For ScIn3N4 (Pm-3m), we searched for the strain along [111] under uniaxial stress that brings the mean nearest-neighbour distance to 2.318 Å, allowing a deviation of 0.001 Å, using PET-MAD-S 1.6 as implemented in UPET 0.3.1. Runs are available at -2.4, -1.2, 0, +1.2 and +2.4 % and at no other settings.

Beginning at 0 %, we find 2.307 Å. The value so far is too low. Since stretching a crystal usually moves its atoms apart, the next run moved to +2.4 %, which gave 2.318 Å. This is within the tolerance of the target value, so the search ends here after two runs.